Finding the pressure at which Na2Te (antifluorite) reaches a given minimum optical phonon frequency

At which pressure does the minimum optical phonon frequency of Na2Te (antifluorite) come to 169 cm⁻¹, to within 3 cm⁻¹? We answer this question with PBEsol calculations in VASP. The admissible settings for a run are 0, 1.5, 3, 4.5 and 6 GPa. No other values can be treated.

We begin at 0 GPa, which yields 139 cm⁻¹.

The first run was placed at one end of the range of settings, and its result came out too low. Only settings on one side are left to try, so the search moves to 3 GPa, which gives 171 cm⁻¹.

This lies within the tolerance of the target, and the search ends here after two runs.

For reference, interpolation between the runs gives about 2.81 GPa as the setting for exactly 169 cm⁻¹.